# Finding the pressure that gives Mg (hcp) a chosen density

At what pressure does the density of Mg (hcp) come to 1.839 g/cm³, within 0.004 g/cm³? To answer this, we carried out PBEsol calculations with VASP. The setting can take only the values 0, 0.5, 1 and 2 GPa, and no other values were available for the calculations.

At 0 GPa, the first calculation yields 1.795 g/cm³. Our value is too low. We know that pressure raises the density, so the next setting to try is 1 GPa, and it yields 1.841 g/cm³. This value is close enough to the target of 1.839 g/cm³, and no further runs are needed. If one interpolates between the runs, 1.839 g/cm³ is reached exactly at roughly 0.957 GPa.